Which share of Ti replaced by Nb yields a lattice parameter a of 3.039 Å (within 0.001 Å) for Ti2Rh (I4/mmm)? We answer with PBEsol calculations in the unnamed plane-wave code. Runs are possible at 0, 2.78, 5.56 and 10 %, and at no other setting.

The first run, at 2.78 %, gives 3.035 Å.

That is too low, and one run does not show which way to go, so we try 10 %. It gives 3.046 Å.

A straight line through the last two runs reaches the target at about 5.4 %. The nearest available setting, 5.56 %, gives 3.038 Å.

That is close enough to the target 3.039 Å, and the search ends. It takes three runs in total.